Question: which pressure gives AlIn2Te2S2 (P3m1) a mean nearest-neighbour distance of 2.61 Å, to within 0.01 Å? Runs with VASP at the PBE+D3(BJ) level settle it. No setting other than 0, 1.5, 3 and 4.5 GPa can be run.

Starting at 0 GPa, we obtain 2.63 Å. With the value too high and given that pressure usually brings the atoms closer together, the search continues at 3 GPa: 2.59 Å.

From a straight line through the last two runs, the estimate is 1.5 GPa. The run at 1.5 GPa, nearest to it, gives 2.61 Å. That is within tolerance, so no further run is needed. The search took three runs.